### The pressure at which Sr2TiO4 (I4/mmm) reaches the wanted density

For Sr2TiO4 (I4/mmm), we want a density of 5.18 g/cm³ (within 0.01 g/cm³) and ask which pressure gives it. Calculations with PBEsol in Quantum ESPRESSO were used to find out. Only the settings 0, 2, 4 and 8 GPa were possible for the runs.

At 0 GPa, the result is 5.11 g/cm³.

So far the value is too low. We know that pressure raises the density, so the next step was 2 GPa, which gave 5.18 g/cm³. This is close enough to 5.18 g/cm³, and we are done after two runs.